Which of 13 crystals that contain magnesium has an elastic constant C13 of 26.8 GPa, within a tolerance of 4.0 GPa? To answer this, the elastic constant C13 is computed for each candidate in turn with PBEsol in VASP. Earlier calculations provide the formation energy of each candidate, as listed in the following table.

```
candidate         formation energy (eV/atom)
CsMgBi (P4/nmm)                       -0.520
K2MgH4 (I4/mmm)                       -0.289
MgBeO2 (P3m1)                         -2.588
Mg2SeS (P-4m2)                        -1.307
MgSiN2 (R3m)                          -0.959
LuMg (CsCl type)                      -0.024
Mg3Te2S (P3m1)                        -0.964
MgTiNi2Bi2 (R3m)                      -0.307
Ca2MgS3 (P-3m1)                       -1.946
Mg2HfSnO6 (R3)                        -2.725
MgCN2 (R-3m)                          -0.698
MgHgTe2 (P3m1)                        -0.469
Mg5HgO6 (P4/mmm)                      -2.281
```

For crystals that contain magnesium, the elastic constant C13 has been found in most cases to decrease as the formation energy increases, which informs the selection of the next candidate.

The search begins with CsMgBi, for which the calculation gives 10.0 GPa. Since the value falls short of the target, the search turns to a crystal with a lower formation energy, namely Mg3Te2S (-0.964 eV/atom). The result is 28.2 GPa. This crystal thus satisfies the condition of the search, which ends here.